Finding the pressure that gives YCd4SbO4 (P4/mmm) a chosen density

For YCd4SbO4 (P4/mmm), the question is at which pressure the density reaches 6.864 g/cm³, within 0.030 g/cm³. Calculations with PBE in VASP answer it one run at a time. Only the following settings can be computed: 0, 2.5, 5 and 7.5 GPa.

We begin at 0 GPa, which gives 6.482 g/cm³. It is known that pressure raises the density. Because the result obtained so far is too low, the next run uses 5 GPa, and it yields 6.875 g/cm³. That result lies within the tolerance, and the search ends here, after two runs.